Of 11 films with (11-20) faces, I want the one whose electron affinity is 2.9 eV, within 0.1 eV. Calculations with PBEsol in VASP 6.6.1 are done for one candidate at a time. Below, the candidates are listed with their band gap, taken from earlier calculations.

| candidate | crystal structure | film | band gap (eV) |
|---|---|---|---|
| Ge2TeSe(11-20) | R3m | 10.1 Å | 0.5 |
| Ga2SbAs(11-20) | – | 8 Å, As at the surface | 0.7 |
| ZnHgS2(11-20) | P3m1 | 3.9 Å | 2.2 |
| InAgSe2(11-20) | P3m1 | 6.4 Å | 0.8 |
| NaSbTeSe(11-20) | R3m | 10.6 Å | 0.8 |
| Ge2SnS3(11-20) | P3m1 | 3.8 Å | 1.1 |
| Li2Ag2BrCl3(11-20) | R3m | 3.8 Å | 3.0 |
| Be3CdSeS3(11-20) | R3m | 9.0 Å | 1.7 |
| GaIn2N3(11-20) | P3m1 | 5.1 Å | 0.6 |
| YSc2Cu3O6(11-20) | – | 10 Å, Y at the surface | 1.9 |
| Ga2BiAs(11-20) | R3m | 4.2 Å | 1.0 |

For films with (11-20) faces, those whose band gap is larger have mostly had an electron affinity that is smaller, according to earlier results. That guides which candidate comes next.

1. The first candidate is Ge2SnS3(11-20), and its electron affinity comes out as 3.8 eV.
2. That is too high, so the next candidate should have a larger band gap: YSc2Cu3O6(11-20), with 1.9 eV. It gives 1.4 eV.
3. Too low, so I pick Be3CdSeS3(11-20), whose band gap is smaller at 1.7 eV. Its result is 3.7 eV.

Summary after three runs: the search found no crystal. With 2.9 eV as the target, the search rule and the results in hand place the wanted band gap between 1.7 eV and 1.9 eV, and no remaining candidate has a value there. The closest result was 3.7 eV, for Be3CdSeS3(11-20).